Among 10 crystals that contain magnesium, the aim is to find one whose minimum direct gap is 1.32 eV, within 0.10 eV. Each candidate is calculated in turn with PBE using Quantum ESPRESSO.

The following values of formation energy come from earlier calculations on the candidates.

| candidate | structure | formation energy (eV/atom) |
|---|---|---|
| MgO | Pm-3n | -2.562 |
| Mg4CdS5 | R3m | -1.269 |
| Mg2Zn4SeS5 | P3m1 | -0.966 |
| Mg3Br4F2 | I4/mmm | -2.078 |
| Mg2CdO3 | Cm | -2.059 |
| MgPbSeS | Pmm2 | -0.819 |
| MgZnSnO4 | Pmma | -1.861 |
| Mg4SiGeO8 | P3m1 | -2.511 |
| Mg2Cd2Te3Se | R3m | -0.708 |
| BaMgSe2O7 | Ama2 | -1.483 |

Among crystals that contain magnesium, a higher formation energy has mostly gone with a smaller minimum direct gap in earlier results, and the search uses this as a guide.

1. Starting with BaMgSe2O7, the minimum direct gap comes out at 0.38 eV.
2. To bring the value up, a crystal with a lower formation energy is chosen: Mg2CdO3, at -2.059 eV/atom. It gives 1.37 eV.

That matches the target of 1.32 eV, and the search stops with this crystal.